### Data on AlGa4P4N (R3m): band gap versus biaxial strain in the (0001) plane

This section follows a search for the biaxial strain in the (0001) plane that brings the band gap of AlGa4P4N (R3m) to 1.30 eV, with a tolerance of 0.02 eV, based on HISS runs in the unnamed plane-wave code. Before these calculations, all structures were relaxed with HSE06. Runs are available at -4.5, -3, -1.5 and 0 % and at no other settings, which means the setting in question can only be one of these.

The search begins at 0 %, where the result is 1.38 eV.

With the first run placed at an extreme setting and its result too high, the remaining choices all lay on one side of it. The search therefore continued with −1.5 %, and the result there was 1.31 eV.

The result is within the tolerance of the target, which concludes the search.